The task is to tune the strain along [0001] under uniaxial stress for B2SbAs (R3m) until its transverse strain is -0.22 %, give or take 0.03 %. Each run is an r2SCAN calculation in VASP 6.6.1. Runs are possible only at -3, -1.5, +1.5 and +3 %.

We start at +1.5 %. The result is -0.16 %.

So far the value is too high. Physics helps here: a crystal that is stretched in one direction usually shrinks across it. The next run therefore uses +3 % and gives -0.30 %.

The search ends without a match. The target of -0.22 % falls between the results for +1.5 % and +3 %. These are neighbouring settings, but both miss the tolerance. We report +1.5 %, which gives -0.16 %. Linear interpolation puts the target near +2.1 %.